Our question concerns MoSe2 (R3m): what number of layers brings its minimum direct gap to 1.42 eV, give or take 0.01 eV? To find out, we run PBE calculations in PySCF. The crystal structures used here had been relaxed beforehand with PBE+D3(BJ). Keep in mind that runs are available only at 1, 2, 3 and 4 layers, so the answer has to be one of these values.

We begin with a run at 2 layers, which gives 1.49 eV. That is above the target, but one point is not enough to know in which direction to move. A second run at 1 layer gives 1.57 eV. The last step went the wrong way, so we try 3 layers, on the other side, which gives 1.42 eV. This meets the target of 1.42 eV within the tolerance, and the search is complete.

Taken together, the calculations above make up the following list of runs, given in chronological order.

| layers | minimum direct gap (eV) |
|---|---|
| 2 | 1.49 |
| 1 | 1.57 |
| 3 | 1.42 |